### Formation energy of SiGe5N8 (R-3m) as a function of share of Ge replaced by Hf

Calculations with VASP 6.6.1 at the PBEsol level are used to find the share of Ge replaced by Hf at which SiGe5N8 (R-3m) has a formation energy of -0.30 eV/atom ± 0.06 eV/atom. The permitted settings are 0, 40, 60, 80 and 100 %. No other values can be requested.

At 100 %, the first calculation yields -1.54 eV/atom. 60 % is run second. The first run used an extreme setting and gave too low a value, which leaves only settings on one side. The value for 60 % is -0.93 eV/atom. The last two runs, joined by a straight line, give an estimate of 19 %. At 0 %, the nearest setting available, the result is -0.32 eV/atom. The result matches -0.30 eV/atom within the tolerance. The search ends after three runs.